Search over biaxial strain in its plane for a set mean nearest-neighbour distance in HfTeS (single layer)

At what biaxial strain in its plane does the mean nearest-neighbour distance of HfTeS (single layer) reach 2.658 Å, within 0.001 Å? Calculations with PBE in VASP 6.6.1 answer this. The settings that can be computed are -1, -0.5, 0, +0.5 and +1 %.

The first run, at 0 %, gives 2.665 Å. A value that is too high calls for a change of setting. It is known that stretching a crystal usually moves its atoms apart. This points to -0.5 %. With -0.5 %, the value is 2.661 Å.

By a straight line through the last two results, the target lies at about -0.88 %. -1 % is the nearest setting that can be used. It gives 2.658 Å. This is within the tolerance of the target. The search ends.